**Locating a crystal with a set maximum lasting d-shell moment among crystals of space group C2/m**

Calculations with PBEsol+DMFT in w2dynamics are made for one candidate at a time to find which of 11 crystals of space group C2/m has a maximum lasting d-shell moment of 3.06 μB to within 0.10 μB. All structures were first relaxed with r2SCAN and then used as input. The DMFT results are for the paramagnetic state at 600 K.

Earlier calculations give the following values of maximum instantaneous d-shell moment for the candidates.

| candidate | max. instantaneous moment of a d shell (μB) |
|---|---|
| FeRu5Sn6 | 2.77 |
| ZrHf2TiO2 | 1.53 |
| Co2NiCuSn4 | 1.37 |
| Ti2Co3Pt2Ir | 1.59 |
| RbCr5S8 | 3.29 |
| NiCuPd2Sn4 | 0.96 |
| MoAs2 | 1.75 |
| CrP2 | 1.84 |
| Fe2NiSe4 | 2.50 |
| TiAl5 | 1.70 |
| Y5Mo2O12 | 1.57 |

The choice of candidates follows a trend seen earlier for crystals of space group C2/m. Where the maximum instantaneous d-shell moment is larger, the maximum lasting d-shell moment is mostly larger as well.

Starting with FeRu5Sn6, the calculated maximum lasting d-shell moment is 2.60 μB. Below target. The next candidate, RbCr5S8, has a larger maximum instantaneous d-shell moment of 3.29 μB and returns 3.07 μB. The value agrees with 3.06 μB within tolerance, which identifies this crystal as the one being searched for.